## Screening crystals that contain boron for a target band gap

Which of 12 crystals that contain boron has a band gap of 4.07 eV, within 0.20 eV? The candidates were calculated one at a time with optB86b-vdW in VASP 6.6.1 to answer this.

The following table gives the known mean atomic mass of each candidate.

```
candidate    structure  mean atomic mass (u)
BP               P-6m2                  20.9
BAs        zinc blende                  42.9
AlBN2             P3m1                  16.5
BAs           wurtzite                  42.9
BN               P-6m2                  12.4
BP            wurtzite                  20.9
BN                 R3m                  12.4
LiAgB2Se4          I-4                  56.5
B3As2N            P3m1                  32.7
AlBP2            P-3m1                  24.9
YPt6B2          P6/mmm                 142.3
Ru8Ge2BP          I4mm                  83.0
```

The choice of candidates was guided by a trend seen earlier for crystals that contain boron: where the mean atomic mass is higher, the band gap is mostly smaller.

The first candidate is BP (P-6m2), whose band gap comes out as 0.66 eV. To raise the value, the search moves to a lower mean atomic mass and takes BN (P-6m2) (12.4 u), which gives 4.31 eV. Since the result lies above the target, the next candidate has a higher mean atomic mass. It is AlBN2, at 16.5 u, and it gives 4.25 eV. This is the crystal that was sought, and the search ends here.